**Target electron affinity among films with (010) faces**

Among 12 films with (010) faces, one with an electron affinity of 3.845 eV, within 0.090 eV, was sought. Each candidate was calculated in turn with PBEsol in GPAW 26.7.0. The candidates, with their band gap from earlier calculations, were as follows.

```
candidate         crystal structure    film  band gap (eV)
Al4As3P(010)                     Cm   6.0 Å           0.99
TiSiO4(010)                    Cmmm   6.3 Å           1.46
InBiS3(010)                  P2_1/m   7.7 Å           1.74
MnCd2S3(010)                   Imm2  18.1 Å           0.57
Cd5Te4Se(010)                   R3m   9.1 Å           1.37
GaInAs2(010)                     Cm  10.4 Å           0.74
Bi2O3(010)                   P2_1/c   8.1 Å           2.35
ZrTiO4(010)                  P2_1/m   5.4 Å           3.45
SrF2(010)                      Pnma   3.8 Å           6.93
Ge3SnTe2Se2(010)                 Cm  10.3 Å           0.49
RbYCdAs2(010)                Cmc2_1  15.0 Å           0.38
Al2Ga3As5(010)                   Cm   6.0 Å           0.19
```

The candidates were ordered using earlier results for films with (010) faces: in those, a larger band gap mostly meant a smaller electron affinity.

1. The calculation for TiSiO4(010), taken first, gave 6.332 eV.
2. Too high, so the search moved to a larger band gap, choosing SrF2(010) at 6.93 eV. It gave 1.484 eV.
3. This was too low, so a crystal with a smaller band gap came next: ZrTiO4(010), whose band gap was 3.45 eV. It gave 3.907 eV.

Its result matched 3.845 eV within the tolerance, which made it the crystal looked for.